We searched for the biaxial strain in the (0001) plane that gave ZnSiO3 (R32) a mean nearest-neighbour distance of 1.856 Å, within 0.001 Å. The calculations used MACE-MPA-0 in MACE. The available settings were -1, 0, +1 and +2 %. No others could be used.

The search began at 0 %, which gave 1.852 Å.
The current value was too low. The next step followed from the fact that stretching a crystal usually moves its atoms apart. We chose +2 %. It gave 1.867 Å.
From the last two runs, a straight line gave about +0.5 %. We took +1 %, the closest available. It gave 1.859 Å.
0 % and +1 % were neighbouring settings. The target of 1.856 Å lay between their results. Neither result was within the tolerance. The closer one was +1 %, at 1.859 Å. A straight line between the two results reached the target at about +0.6 %.